The aim was to find the biaxial strain in its plane at which the ionisation energy of Ge2SeS (single layer) reached 4.717 eV, within 0.030 eV. This was determined by calculations with PBEsol in GPAW. At no setting other than 0, +1, +2 and +4 % was a run possible.

A first calculation at +4 % yielded 4.993 eV. At the outermost setting, the first run had returned a value above the target. The search continued on the one remaining side with +1 %, which gave 4.549 eV. The straight line through the two most recent results crossed the target near +2.1 %. At +2 %, the nearest available setting, the result was 4.706 eV. The result lay within the tolerance around the target of 4.717 eV, so no further run was made.